### A search over thickness of a film with (0001) faces for a target band gap in SiO2 (P3_221)

At which thickness of a film with (0001) faces does SiO2 (P3_221) reach a band gap of 3.70 eV, within 0.01 eV? We determine this by PBEsol+D3 calculations with GPAW 26.7.0. All structures come from a preceding relaxation carried out with PBEsol. Keep in mind that calculations are possible at 5.5, 7.3, 9.1 and 10.9 Å and at no other settings.

We start at 9.1 Å and obtain 3.87 eV. This is too high, and one point alone does not tell us which way to move. The second run, at 7.3 Å, gives 3.79 eV. Right direction, not far enough. A run at 5.5 Å gives 3.70 eV. At 5.5 Å, with 3.70 eV, the target of 3.70 eV is met after three runs.

The following table summarises the runs in the sequence in which they were performed.

\begin{tabular}{lr}
\hline
thickness (Å) & band gap (eV) \\
\hline
9.1 & 3.87 \\
7.3 & 3.79 \\
5.5 & 3.70 \\
\hline
\end{tabular}